**Finding the biaxial strain in the (001) plane at which NiPd5Ge3 (Amm2) has the desired volume per atom**

For NiPd5Ge3 (Amm2), the biaxial strain in the (001) plane is sought at which the volume per atom equals 14.374 Å³ to within 0.010 Å³. The calculations use PBEsol in CP2K 2026.2. Only the settings -2.4, -1.6, -0.8 and 0 % are available for runs.

The first run, at 0 %, gives 14.526 Å³. The value obtained is too high. Physically, stretching a crystal usually gives it more volume. The search accordingly proceeds to −0.8 %, with a result of 14.447 Å³. Drawing a straight line through the last two results places the target at about −1.54 %. The run is made at −1.6 %, the nearest setting, and gives 14.371 Å³. This value meets the tolerance, and no further runs are needed.